**Selecting from crystals of space group P3m1 by effective electron mass**

PBEsol calculations in VASP 6.6.1, one candidate at a time, are used to find which of 13 crystals of space group P3m1 reaches an effective electron mass of 0.12 mₑ within 0.02 mₑ. Each candidate's minimum direct gap, taken from earlier calculations, is listed in the table.

```
candidate   minimum direct gap (eV)
NaAgBrCl                        1.9
KYMgH6                          2.2
SrAlSnH                         1.2
ZnSiN2                          0.7
Zn3Te2S                         0.4
CaMgO2                          2.9
ZnPb2Se3                        1.3
Si3SnO8                         3.2
Zn3BeO4                         1.2
LuYAl2O6                        3.1
Mg2Cd2SeS3                      1.7
CaZn2Cd3S6                      1.4
Zn3TeSe2                        0.5
```

Guided by earlier results, in which crystals of space group P3m1 with a larger minimum direct gap mostly show a larger effective electron mass, the search proceeds accordingly.

First, SrAlSnH is calculated: 0.21 mₑ.

To lower the result, the next candidate has a smaller minimum direct gap: ZnSiN2 at 0.7 eV, yielding 0.23 mₑ.

Contrary to the rule of thumb, ZnSiN2 moved the result away from the target. The minimum direct gap alone does not decide, and the search goes on. Since the value lies above the target, we turn to Zn3Te2S, whose minimum direct gap is smaller at 0.4 eV. It gives 0.11 mₑ.

With this result, the crystal matching 0.12 mₑ is found.